We ask at which pressure the density of KOs2S6 (Fd-3m) reaches 5.55 g/cm³, within 0.03 g/cm³. PBEsol calculations in SIESTA answer this. Calculations are available only at 0, 2, 4 and 8 GPa.

Run one uses 0 GPa and gives 4.88 g/cm³. The current result is too low. It is known that pressure raises the density. The search therefore moves to 2 GPa, which gives 5.07 g/cm³. A straight line through the last two points meets the target near 7.1 GPa. We take 8 GPa, the nearest setting, which gives 5.57 g/cm³. The target is reached within the tolerance. In total, three runs were made.